Which of 9 crystals that contain germanium has a mean nearest-neighbour distance of 2.3139 Å, within 0.0300 Å? To answer this, the mean nearest-neighbour distance is calculated with PBEsol in VASP for one candidate after another.

The following table gives the mean atomic mass of every candidate. These values are known beforehand.

```
candidate          mean atomic mass (u)
TiCoGe (P31m)                        60
Li2GeO3 (Cmc2_1)                     22
Ni3Pd3Si2Ge (P-6)                    69
Ge2Bi2Se5 (Cm)                      106
Co4Si3Ge (Pmc2_1)                    49
Si5Ge3C4 (P3m1)                      34
Co4SiGe (Pmc2_1)                     56
SiGePb (P3m1)                       103
NaLi3Ge8N12 (Cm)                     33
```

For crystals that contain germanium, earlier results indicate that the mean nearest-neighbour distance is mostly larger where the mean atomic mass is higher. The choice of candidates follows this trend.

We start with SiGePb, which gives 2.5164 Å. This is too high, so the next candidate has a lower mean atomic mass: Ni3Pd3Si2Ge, whose mean atomic mass is 69 u. It gives 2.3676 Å. A linear estimate from the last two results places the target near a mean atomic mass of 57 u. The closest remaining candidate is Co4SiGe (56 u), which gives 2.3059 Å. That value is close enough to 2.3139 Å, so this crystal is the one sought, found after three runs.